Dependence of the electron affinity of Mg2ZnO3 (Immm) on thickness of a film with (001) faces

Calculations with PBEsol in VASP are used to find the thickness of a film with (001) faces at which Mg2ZnO3 (Immm) has an electron affinity of 3.12 eV, within 0.03 eV. The calculations were performed on structures relaxed in advance with PBE. The available settings are limited to 4.5, 9.1, 13.6 and 18.1 Å.

The initial calculation is performed at 4.5 Å and yields 3.58 eV. 9.1 Å was chosen next and gave 3.12 eV. It was selected because the first run, made at an extreme setting, gave a value that was too high, which leaves only the settings on one side. The result is close enough to 3.12 eV, so the search is ended. In total, two runs were made.